Which of the 12 films with (11-20) faces has a surface energy of 1.69 J/m²? A result within 0.07 J/m² is accepted, and the surface energy is obtained for each candidate separately from MACE-MPA-0 calculations in MACE 0.3.16.

Earlier calculations give the mean nearest-neighbour distance of the candidates, which is tabulated below.

```
candidate        crystal structure   film  mean nearest-neighbour distance (Å)
LiInS2(11-20)                  R3m  3.8 Å                                2.474
TaMoC2(11-20)                P-6m2  7.4 Å                                2.122
Ga3AlN4(11-20)                P3m1  8.0 Å                                1.893
InAlN2(11-20)                 R-3m  4.6 Å                                2.082
Ag2O(11-20)              CdI2 type  6.2 Å                                2.252
YScIn2N4(11-20)               R-3m  8.3 Å                                2.243
GaAs(11-20)               wurtzite  6.1 Å                                2.450
InNiAg(11-20)                 P3m1  4.4 Å                                2.675
CrMo3N4(11-20)               P-6m2  7.0 Å                                2.034
NaInSe2(11-20)                R-3m  7.9 Å                                2.716
AlBSbAs(11-20)                 R3m  7.7 Å                                2.194
ScAuGe(11-20)               P6_3mc  8.6 Å                                2.665
```

Among films with (11-20) faces, a larger mean nearest-neighbour distance has mostly been found to go with a lower surface energy. The choice of candidates is guided accordingly.

A first calculation is made for NaInSe2(11-20), giving 0.26 J/m². Since the result falls short of the target, the next candidate should have a smaller mean nearest-neighbour distance. YScIn2N4(11-20) is chosen (2.243 Å), and 1.56 J/m² is obtained. A straight line through the last two results puts the target at a mean nearest-neighbour distance of about 2.196 Å. Of the remaining candidates, AlBSbAs(11-20) comes nearest (2.194 Å), and it gives 0.55 J/m². The result for AlBSbAs(11-20) has moved away from the target, contrary to the rule of thumb, so the mean nearest-neighbour distance is evidently not all that matters. The search is nevertheless continued. Since the result falls short of the target, the next candidate should have a smaller mean nearest-neighbour distance. Ga3AlN4(11-20) is chosen (1.893 Å), and 1.69 J/m² is obtained. This result is within the tolerance of the target, so the search among the crystals is complete.